### A search among crystals that contain lanthanum for a given band gap

The task is to find, among 9 crystals that contain lanthanum, one with a band gap of 4.410 eV ± 0.200 eV. Candidates are calculated one by one with r2SCAN in VASP. The structures were relaxed with PBEsol before these calculations.

Known beforehand is the mean atomic mass of every candidate:

| candidate | structure | mean atomic mass (u) |
|---|---|---|
| La2TiO5 | Pnma | 50.7 |
| LaYPt4Sn4 | P4mm | 148.3 |
| LaAlO3 | Imma | 42.8 |
| La2GaRuO6 | P4/mmm | 54.5 |
| LaTiNO2 | Pmma | 46.6 |
| LaZnSb2 | P4/nmm | 112.0 |
| LaLu3O6 | P3m1 | 76.0 |
| KLaZr2O6 | Pmm2 | 45.6 |
| CsLaTi2S6 | P-6m2 | 56.0 |

In crystals that contain lanthanum, mean atomic mass and band gap mostly move in opposite directions, according to earlier results. So a higher mean atomic mass points to a smaller band gap. This guides the choice.

The search starts with CsLaTi2S6. The result is 0.000 eV. Since this falls short of the target, the search moves to a lower mean atomic mass. LaAlO3 has 42.8 u and gives 4.336 eV. This crystal is the one sought. No further candidates need checking.